### A crystal with the target minimum direct gap among crystals of two elements

To find which of 11 crystals of two elements has a minimum direct gap of 0.852 eV within 0.080 eV, I calculated the candidates one by one with LDA in CP2K. Earlier calculations provide the formation energy for each candidate, as listed in the following table.

```
candidate        formation energy (eV/atom)
In2Te5 (I4/m)                       -0.2112
Si5Ge7 (C2)                          0.1629
Si3Ge (P2/m)                         0.0099
Si3Ge5 (P-43m)                       0.0156
FeSe2 (Pnnm)                        -0.4416
AlP (wurtzite)                      -0.6335
SiGe (P-6m2)                         0.0277
SiGe4 (I-4m2)                        0.0103
SiGe15 (P3m1)                        0.0112
SiO2 (I4_1/amd)                     -2.9617
ZnSe (wurtzite)                     -0.6816
```

Among crystals of two elements, a higher formation energy has mostly gone with a smaller minimum direct gap in earlier results, and I chose candidates accordingly.

For the first candidate, SiGe15, the calculation gives 0.184 eV.

The value is below the target. Moving to a lower formation energy, I calculated In2Te5, whose formation energy is -0.2112 eV/atom, and found 0.825 eV.

This crystal is therefore the one I was looking for.